The target is a minimum direct gap of 0.58 eV for SnC3 (P-4m2), within 0.01 eV, and the setting to be found is the strain along [001] under uniaxial stress. All runs use PBE in GPAW. The available settings are limited to -1.6, -0.8, 0 and +0.8 %, and no runs are possible between or beyond them.

A first run at -1.6 % gives 0.52 eV.
The starting setting sat at the edge of what is available, and the value it produced is too low. That leaves only settings on one side. Running 0 % next gives 0.58 eV.
This is within the tolerance, so the search ends here after two runs.